Runs with PBE in GPAW are used to find the biaxial strain in its plane at which ReMoSeS3 (single layer) has a density of states near the Fermi level of 0.59 states/eV per atom, to within 0.01 states/eV per atom. Calculations are available only at the following settings: -1, -0.5, 0, +0.5 and +1 %.

A first calculation at 0 % gives 0.55 states/eV per atom.

That falls short of the target, but one point alone does not indicate which way to go. A second run at -0.5 % gives 0.52 states/eV per atom.

A straight line through the last two runs reaches the target at about +0.67 %. The nearest available setting is +0.5 %, which gives 0.57 states/eV per atom.

The last two runs, joined by a straight line, point to about +0.90 %. The nearest setting that can be used is +1 %, giving 0.59 states/eV per atom.

The result agrees with the target of 0.59 states/eV per atom within the tolerance, so the search stops here.